## Determination of the strain along [110] under uniaxial stress at which PbCl2 (fluorite) reaches a target uniaxial stress

This search determines the strain along [110] under uniaxial stress that brings the uniaxial stress of PbCl2 (fluorite) to -0.73 GPa, within 0.07 GPa. Calculations use PBE and are performed in GPAW 26.7.0. Runs are available only at the following settings: -3, -1.5, +1.5 and +3 %.

The initial calculation at +1.5 % yields 0.35 GPa. As more stretching needs more tensile stress, a value that is too high indicates on which side to continue. The next run uses -3 % and yields -0.69 GPa. This value lies within the tolerance around the target of -0.73 GPa, so the search stops here.